Finding the biaxial strain in the (001) plane that gives BiBrO (P4/nmm) a wanted effective hole mass

Here we search for the biaxial strain in the (001) plane that gives BiBrO (P4/nmm) an effective hole mass of 1.192 mₑ, within 0.010 mₑ, using r2SCAN in GPAW 26.7.0. All structures had first been relaxed with a separate method, PBE+D3(BJ). Only the settings 0, +0.8, +1.6 and +2.4 % are available for runs.

We start at 0 % and get 0.967 mₑ. The first result, taken at an end of the range, was too low. That leaves settings on one side only, so we go on with +1.6 %, which yields 1.093 mₑ.

Draw a straight line through the last two results: it hits the target near +2.86 %. The nearest setting we can use is +2.4 %, and it gives 1.193 mₑ. That is close enough to 1.192 mₑ, so we stop.